Calculations with r2SCAN in VASP are used to search 10 crystals that contain tellurium for an effective hole mass of 0.96 mₑ, within 0.04 mₑ. One candidate is calculated at a time. All crystal structures had been relaxed with r2SCAN+rVV10 before the present calculations were made.

The following table summarises the band gap of the candidates, taken from earlier calculations.

```
candidate	structure	band gap (eV)
Ge4TeSeS2	Pm	0.78
GeSnSb4Te8	C2/m	0.34
W4TeSe4S3	Pm	1.05
W3Te5O	Cm	0.94
SnBiSbTe4	C2/m	0.56
GeBi3SbTe7	P3m1	0.66
W4Te3Se4S	Pm	1.00
As2Te2Se	R-3m	0.60
MoTeSe	Cm	0.81
Mo4Te7Se	Cm	0.82
```

Within crystals that contain tellurium, earlier results show a larger effective hole mass for most of those with a larger band gap. This serves as a guide in choosing among the candidates.

A first calculation, for Ge4TeSeS2, gives 0.36 mₑ.

Since the result falls short of the target, the next candidate should have a larger band gap. This is W4Te3Se4S (1.00 eV), which gives 1.03 mₑ.

A linear estimate from the last two results places the target near a band gap of 0.98 eV. The closest remaining candidate is W3Te5O, at 0.94 eV. Its result is 0.93 mₑ.

This crystal meets the target of 0.96 mₑ within the tolerance and is the one sought.